The task is to identify which of 9 crystals of space group P3m1 reaches a minimum optical phonon frequency of 34 cm⁻¹ within 2 cm⁻¹. Calculations with r2SCAN in the unnamed plane-wave code treat one candidate at a time. The following table reports the volume per atom of each candidate from earlier calculations.

```
candidate   volume per atom (Å³)
Li2BrCl                    22.69
YGa2N3                     13.52
LiCuIBr                    26.73
ScAl2N3                    11.69
ZrAl2W3C2                  14.02
Cd5HgSe3S3                 27.18
Al3CoAg                    15.22
TiAlAg                     16.59
BeCd5Se3S3                 25.13
```

Among crystals of space group P3m1, a larger volume per atom mostly goes with a smaller value of minimum optical phonon frequency, according to earlier results. The search makes use of this. Starting with ScAl2N3, the minimum optical phonon frequency is found to be 78 cm⁻¹. This result is too high, so the next candidate has a larger volume per atom: TiAlAg, with 16.59 Å³. It gives 70 cm⁻¹. Because the result is too high, BeCd5Se3S3 is calculated next. Its volume per atom of 25.13 Å³ is larger, and it yields 23 cm⁻¹. A linear estimate from the last two results puts the target near a volume per atom of 23.13 Å³. The nearest remaining candidate is Li2BrCl (22.69 Å³), which yields 60 cm⁻¹. Taken together with the rule that guided the search, the results so far place the volume per atom of the wanted crystal between 22.69 Å³ and 25.13 Å³. None of the untried candidates has a volume per atom in that interval, so the search ends here after four runs. The closest result was that of BeCd5Se3S3, at 23 cm⁻¹.